The target is a band gap of 2.600 eV, within 0.100 eV. There are 8 films that contain gallium to choose from. Candidates are calculated one by one, using PBEsol in CP2K 2026.2.

The mean nearest-neighbour distance of every candidate is known from earlier calculations. Here they are.

| candidate | crystal structure | film | mean nearest-neighbour distance (Å) |
|---|---|---|---|
| GaNiIrBi(010) | Pmn2_1 | 10.5 Å | 2.4933 |
| Ga2O3(0001) | R-3c | 9.0 Å | 1.8919 |
| Ga2CoRu(110) | P4/mmm | 4.1 Å | 2.4609 |
| GaIn2SbAs2(100) | Imm2 | 8.8 Å | 2.5663 |
| NbGaO4(010) | P2/c | 16.7 Å | 1.9096 |
| Ti2AlGa(110) | Pmmm | 4.6 Å | 2.7229 |
| GaIr3Ge2(001) | – | 9 Å, Ga at the surface | 2.4697 |
| Al2GaAs2P(11-20) | P3m1 | 4.0 Å | 2.3690 |

Earlier results for films that contain gallium show a trend. Those with a larger mean nearest-neighbour distance mostly have a smaller band gap. This guides the choice.

1. First comes GaNiIrBi(010). Its result is 0.000 eV.
2. Too low. The next candidate needs a smaller mean nearest-neighbour distance. That is Ga2O3(0001), at 1.8919 Å. Its result is 2.656 eV.

This is the crystal we were looking for.